This part of the work searches over thickness of a film with (11-20) faces for Li2HCl (R-3m) until its minimum direct gap matches 3.54 eV to within 0.02 eV, using LDA calculations in Quantum ESPRESSO. All geometries come from an earlier relaxation with r2SCAN. We can carry out the calculations at 5, 8.3, 11.6 and 15 Å, and at no other settings.

First up is the run at 5 Å, which gives 3.15 eV.

A value that is too low from the very end of the range narrows things down to one side. Our next run therefore used 8.3 Å, and it returned 3.30 eV.

We are heading the right way and need to go further, so the next run is at 15 Å. It comes out at 3.54 eV.

This is close enough to the target of 3.54 eV, and we stop after three runs.